This search finds the pressure that brings the lattice parameter a of NiCuAgSn (R3m) to 4.32 Å, with a tolerance of 0.01 Å. All runs were done with r2SCAN in the unnamed plane-wave code. For this question, the choice is limited to 0, 5, 10 and 20 GPa, since those are the only settings at which runs are possible.

Run 1 is at 0 GPa and yields 4.36 Å. At this point the result is too high. It is known that pressure usually shortens the lattice parameters. Following that, the next run uses 10 GPa, and the value there is 4.28 Å. A linear estimate from the last two runs puts the target near 5.0 GPa. We run at 5 GPa, the closest available setting, and get 4.32 Å. This falls inside the tolerance, so no further runs are needed. In total the search took three runs.